### Electron affinity of films that contain arsenic: search for a set value

Task: among 8 films that contain arsenic, find one with an electron affinity of 4.960 eV (tolerance 0.030 eV). Method: PBE+D3, in GPAW, one candidate per run. The crystal structures were relaxed beforehand with PBEsol.

Band gap of the candidates, from earlier calculations:

| candidate | crystal structure | film | band gap (eV) |
|---|---|---|---|
| AlInSbAs(11-20) | R3m | 4.3 Å | 1.51 |
| GaInSbAs(11-20) | P3m1 | 4.3 Å | 1.42 |
| ZnSnSbAs(110) | – | 9 Å, As at the surface | 0.31 |
| MgSiAs2(110) | I-42d | 12.6 Å | 0.97 |
| AlGa2SbAs2(11-20) | P3m1 | 8.3 Å | 0.85 |
| Hg2AsI(11-20) | R3m | 6.8 Å | 1.68 |
| Ga3As2P(100) | Imm2 | 7.9 Å | 1.10 |
| AlGa2As2P(100) | I-4m2 | 5.9 Å | 0.25 |

Earlier results for films that contain arsenic show that those with a larger band gap mostly have a smaller electron affinity. This guides the choice among the candidates. For Ga3As2P(100), the first candidate, the electron affinity is 3.902 eV. Since the last result is too low, the next candidate has a smaller band gap: AlGa2As2P(100), at 0.25 eV, giving 4.957 eV. This meets the target of 4.960 eV, so the search ends with this crystal.